Among 12 crystals that contain lead, one with a band gap of 2.8 eV, within 0.1 eV, was sought. Candidates were calculated one after another with LAK, using VASP 6.6.1. The geometries used here came from an earlier relaxation with PBEsol. The candidates are listed below with their known mean atomic mass.

| candidate | mean atomic mass (u) |
|---|---|
| Si2PbN4 (P2_1/m) | 45.63 |
| GePb5C2 (R3m) | 141.58 |
| Pb6Te2Se3S (Pm) | 147.28 |
| SrGe2PbO6 (P4/mmm) | 53.61 |
| Sc2ZrPbO6 (R32) | 48.43 |
| PbZrO3 (P4mm) | 69.28 |
| GePb3C2 (Imm2) | 119.71 |
| SrZrHfPbO6 (F-43m) | 66.05 |
| CdPbSe2 (P-4m2) | 119.39 |
| ZnPbTe2 (P-4m2) | 131.94 |
| SiPb3 (P3m1) | 162.42 |
| SiPbCO (P3m1) | 65.82 |

In earlier results for crystals that contain lead, those with a higher mean atomic mass tended to have a smaller band gap. Candidates were chosen with this in mind.

First, Pb6Te2Se3S was taken, giving a band gap of 1.0 eV. The value lay below the target, so PbZrO3, with a lower mean atomic mass (69.28 u), followed. It gave 2.8 eV. The crystal therefore met the requirement, and the search stopped here.